This section traces a search for the biaxial strain in the (001) plane at which the volume per atom of TiRuPb2O6 (Pmm2) equals 12.84 Å³, within 0.02 Å³, based on PBE calculations performed in the unnamed plane-wave code. It should be kept in mind that the calculations were restricted to -1.6, -0.8, 0, +0.8 and +1.6 %.

We begin at 0 %, where the calculation yields 12.66 Å³. The current value is too low, and the physics offers a clear guide here: stretching a crystal usually gives it more volume. Following this, the search turns to +1.6 %, where the value is 12.85 Å³. The value falls within the tolerance, and the search stops here, having used two runs. Interpolated between the runs, the setting for exactly 12.84 Å³ is about +1.516 %.